For InP (zinc blende), the heat capacity at 300 K depends on the share of In replaced by Al. The aim is a heat capacity at 300 K of 22.2 J/(K·mol of atoms), within 0.1 J/(K·mol of atoms). We calculate it with PBEsol in VASP 6.6.1. Runs are possible at 0, 25, 50, 75 and 100 %, and at no other setting.

The first setting is 50 %. It gives 21.7 J/(K·mol of atoms). So far the value is too low. To learn which way to go, we calculate at 75 % as well. This gives 21.2 J/(K·mol of atoms). A straight line through the last two runs reaches the target at about 25 %. The nearest available setting is 25 %. It gives 22.2 J/(K·mol of atoms). The target of 22.2 J/(K·mol of atoms) is thus met. The search required three runs.

All runs are collected in the following table. They appear in the order of calculation.

| share replaced (%) | isobaric heat capacity at 300 K (J/(K·mol of atoms)) |
|---|---|
| 50 | 21.7 |
| 75 | 21.2 |
| 25 | 22.2 |